Using MACE-MPA-0 in MACE 0.3.16, the density of 14 crystals of space group C2/m is calculated one candidate at a time until one lies within 0.20 g/cm³ of 6.08 g/cm³. The table below gives the known mean atomic mass of every candidate.

```
candidate    mean atomic mass (u)
NbP2                        51.62
Al8CoNi3                    37.57
V3IrO8                      39.42
CsTlO                      117.76
NbVGa6                      70.27
Ni2Rh3                      85.22
ZnCd5S6                     68.32
Rb6Br5Cl                    78.98
Eu3Zn6As4P2                 80.65
Mg3Zn2O5                    28.37
Mg5Zn2O7                    26.02
NiPd                        82.56
Fe3Ni8Rh                    61.67
Bi4PClO4                    96.63
```

The choice is guided by earlier results for crystals of space group C2/m, in which a higher mean atomic mass mostly coincides with a higher density.

A first calculation for Fe3Ni8Rh gives 8.88 g/cm³. This is too high, so a crystal with a lower mean atomic mass is next: Mg5Zn2O7, with a mean atomic mass of 26.02 u. It gives 4.42 g/cm³. A straight line through the last two results puts the target at a mean atomic mass of about 39.29 u. Of the remaining candidates, V3IrO8 comes nearest (39.42 u) and gives 6.19 g/cm³. This crystal meets the target of 6.08 g/cm³ within the tolerance, and the search stops.